This search runs through 13 crystals of three elements one by one. It stops at a formation energy of −1.0751 eV/atom, within 0.0700 eV/atom. All calculations use PBEsol in Quantum ESPRESSO.

Earlier calculations give the mean nearest-neighbour distance of each candidate:

| candidate | structure | mean nearest-neighbour distance (Å) |
|---|---|---|
| Tl3SbBr6 | Fm-3m | 3.046 |
| Mn2Pd5Pt | P4/mmm | 2.725 |
| RbGeCl3 | P2_1/m | 2.530 |
| Cu2AgSn | Amm2 | 2.685 |
| Hf2SiN4 | R3m | 1.869 |
| LaRh2Ge2 | I4/mmm | 2.606 |
| Sc3GaN4 | C2/m | 2.184 |
| TiNb2C3 | P-3m1 | 2.194 |
| CsRbO2 | Imm2 | 2.171 |
| Al4PN3 | Pm | 1.948 |
| V2CoO6 | C2/m | 1.726 |
| LaBO3 | Pnma | 1.586 |
| Mg4GaSb | R-3m | 2.734 |

Earlier results cover crystals of three elements. In these, the formation energy is mostly higher where the mean nearest-neighbour distance is larger. The search uses this as a guide.

The opening candidate, TiNb2C3, yields −0.7517 eV/atom.

The value lies above the target. A candidate with a smaller mean nearest-neighbour distance is needed. Al4PN3, at 1.948 Å, gives −1.0558 eV/atom.

This crystal meets the target of −1.0751 eV/atom. The search stops.